Calculations with Quantum ESPRESSO, using PBEsol, are performed candidate by candidate in order to find which of 12 elemental crystals has a product of resistivity and mean free path of 22.48 ×10⁻¹⁶ Ω m², within 0.30 ×10⁻¹⁶ Ω m².

For each candidate the volume per atom has been computed before, and the results are set out here.

```
candidate  structure  volume per atom (Å³)
Ti               bcc                  16.5
Ba               bcc                  58.1
Li               bcc                  20.2
Pt               fcc                  15.0
Li              Cmcm                  20.2
Rh               fcc                  13.5
Co               bcc                  10.6
Li               fcc                  20.2
Cu          P6_3/mmc                  11.3
Mg               hcp                  22.5
Al               hcp                  16.3
Ti               fcc                  16.7
```

Which candidate to try is decided with reference to elemental crystals, for which earlier work shows that a larger volume per atom is mostly accompanied by a larger product of resistivity and mean free path. First in line is Ti (bcc), with a calculated product of resistivity and mean free path of 4.57 ×10⁻¹⁶ Ω m². The next candidate, Ba, has a larger volume per atom, namely 58.1 Å³, since the last result was too low. Its value is 22.53 ×10⁻¹⁶ Ω m². The target of 22.48 ×10⁻¹⁶ Ω m² is matched to within the tolerance, and the search among the crystals stops here.